Which of 9 crystals that contain tin has a minimum direct gap of 1.474 eV, to within 0.100 eV? Calculations with r2SCAN in VASP 6.6.1, one candidate at a time, answer this.

The formation energy of each candidate is already known from earlier calculations and is listed below.

```
candidate             formation energy (eV/atom)
K2GeSnI6 (Pm)                            -1.0541
ZnBeSn2As4 (I-42m)                       -0.2584
GeSnO4 (P-42_1m)                         -1.8423
Ba4CaSn5O15 (P4/mmm)                     -2.4717
Si2GeSnS8 (P3)                           -0.3227
WSnO4 (P2_13)                            -1.9936
NaYSn2O6 (P4/mmm)                        -2.2625
Ge2SnO6 (C2/c)                           -1.7852
SrSnS3 (P6_3mc)                          -1.0980
```

The choice is guided by earlier results for crystals that contain tin, in which candidates with a higher formation energy mostly have a smaller minimum direct gap.

The search begins with ZnBeSn2As4, giving 0.591 eV.

Too low, then, so we look for a lower formation energy and pick K2GeSnI6 (-1.0541 eV/atom). The result is 2.340 eV.

Too high, then, so we look for a higher formation energy and pick Si2GeSnS8 (-0.3227 eV/atom). The result is 1.484 eV.

The result meets the target of 1.474 eV, so this is the crystal we wanted.